Among 11 crystals of space group R-3c, we look for a minimum direct gap of 3.4 eV, with a tolerance of 0.1 eV. The minimum direct gap is calculated with WC in FLEUR, one crystal after another. The structures used here come from an earlier relaxation with PBE. For guidance, the table below gives the known mean atomic mass of each candidate.

| candidate | mean atomic mass (u) |
|---|---|
| Lu2O3 | 79.59 |
| LiBiO3 | 52.78 |
| Y2O3 | 45.16 |
| Al2O3 | 20.39 |
| LaGaO3 | 51.33 |
| Bi2O3 | 93.19 |
| Sc2O3 | 27.58 |
| LaAlO3 | 42.78 |
| Ga2O3 | 37.49 |
| LiNbO3 | 29.57 |
| YAlO3 | 32.78 |

Earlier work on crystals of space group R-3c shows that their minimum direct gaps mostly fall as their mean atomic masses grow, so the mean atomic mass of a candidate is a fair guide to its minimum direct gap.

Our first choice is Y2O3, with a result of 4.5 eV.

The result is above the target. Next is LiBiO3, with a higher mean atomic mass of 52.78 u, which gives 0.6 eV.

Linear estimation from the last two results points to a mean atomic mass of about 47.31 u. Next is LaGaO3, closest at 51.33 u, giving 3.4 eV.

So this is the crystal that matches the target of 3.4 eV, and the search ends.